For GeS (rock salt), the question is which pressure brings the mean nearest-neighbour distance to 2.613 Å, within 0.004 Å. This is answered by calculations with PBEsol in Quantum ESPRESSO. Runs are limited to 0, 2.5, 5 and 7.5 GPa, and no intermediate settings are available.

At 0 GPa, the starting point, the result is 2.668 Å. So far the value is too high. It is known that pressure usually brings the atoms closer together. The search therefore moves to 2.5 GPa, which gives 2.639 Å. Drawing a straight line through the two most recent points gives about 4.7 GPa for the target. The closest setting we can use is 5 GPa, and it yields 2.613 Å. This lies within the tolerance, and the search is complete after three runs in total.

For reference, every run discussed so far is summarised below, in the order in which it was made.

| pressure (GPa) | mean nearest-neighbour distance (Å) |
|---|---|
| 0 | 2.668 |
| 2.5 | 2.639 |
| 5 | 2.613 |